Goal: pick, from 12 crystals that contain strontium, a crystal with an effective hole mass of 0.52 mₑ within 0.06 mₑ. The effective hole mass comes from GLLB-SC runs in GPAW, one candidate at a time. These calculations use structures previously relaxed with r2SCAN. The table below lists the band gap of each candidate from earlier calculations.

| candidate | structure | band gap (eV) |
|---|---|---|
| SrS2 | I4/mmm | 3.10 |
| BaSrGe | half-Heusler | 0.80 |
| SrMg2AsP | P3m1 | 2.77 |
| SrMgTe2 | R-3m | 3.45 |
| Sr2AlSbO6 | Fm-3m | 4.89 |
| Sr2ZrO4 | I4/mmm | 6.23 |
| SrSbH | R3m | 1.15 |
| Sr2SnO4 | I4/mmm | 5.52 |
| Sr2TiO4 | I4/mmm | 4.10 |
| SrCa2Te3 | P-3m1 | 3.26 |
| SrCa2N2 | P-3m1 | 3.63 |
| SrCa2Sb2 | P-3m1 | 2.53 |

For crystals that contain strontium, earlier results link a larger band gap to a larger effective hole mass in most cases, and the search follows this trend.

Starting with Sr2TiO4, we obtain 1.78 mₑ. Above target. Next comes SrSbH, with a smaller band gap (1.15 eV), and the result is 0.28 mₑ. The result falls short of the target. We move to a larger band gap and take SrCa2Sb2 (2.53 eV), which yields 0.50 mₑ. This crystal meets the target of 0.52 mₑ, so the search ends after three runs.